Band gap of crystals that contain yttrium: search for a target value

The search looks among 13 crystals that contain yttrium for one with a band gap of 1.84 eV, within 0.10 eV. Candidates are calculated one by one with PBEsol in FLEUR. Before these calculations, all structures had been relaxed with r2SCAN. The table lists the known mean atomic mass of every candidate.

```
candidate   structure  mean atomic mass (u)
Ba2YNbO6        Fm-3m                    55
YSc2InO6           R3                    39
LaY2Cd3         P-3m1                   109
Y3Sc2InN6       P-3m1                    46
YSn3       Cu3Au type                   111
YSc2InN4         C2/m                    44
YIr2Si2        P4/nmm                   106
YNbO4           I-4m2                    41
La2YCd3         P-3m1                   117
YInCd2O5     P6_3/mmc                    57
Y3AlInN5          R3m                    48
YOF              R-3m                    41
YMgAu           P-62m                   103
```

Among crystals that contain yttrium, a higher mean atomic mass has mostly gone with a smaller band gap in earlier results. The search uses this to pick the next candidate. The first candidate is Y3AlInN5, with a band gap of 0.93 eV. This is too low, so a crystal with a lower mean atomic mass is next: YSc2InO6, at 39 u. It gives 3.63 eV. Since the value is above the target, Y3Sc2InN6 is chosen for its higher mean atomic mass of 46 u. Its result is 0.44 eV. A straight line through the last two points suggests a mean atomic mass of about 43 u, so YSc2InN4, with 44 u, is next. It gives 0.87 eV. The result falls short of the target. YNbO4, whose mean atomic mass is lower at 41 u, follows and gives 1.88 eV. This crystal meets the target of 1.84 eV, so the search stops here.